### Finding the shear strain between [110] and [001] that gives AlP (zinc blende) the wanted band gap

Using ABINIT with G0W0@PBE, I looked for the shear strain between [110] and [001] at which the band gap of AlP (zinc blende) came to 2.308 eV, allowing a deviation of 0.006 eV. The structures were not relaxed in these runs, as that had already been done with PBEsol. The set of settings open to calculation was 0, +0.75, +1.5 and +2.25 %, and nothing else.

The first run, at 0 %, gave 2.340 eV. The result from the first run, made at an end setting, was too high. Because no setting existed past that end, the search could only continue in one direction, and +1.5 % gave 2.263 eV.

A linear estimate from the previous two points gave about +0.62 %. I ran the nearest available setting, +0.75 %, which gave 2.305 eV. That matched the target of 2.308 eV within the tolerance, so I stopped.

Below is the full list of runs, in the same order as they were made.

```
strain (%)  band gap (eV)
0                   2.340
1.5                 2.263
0.75                2.305
```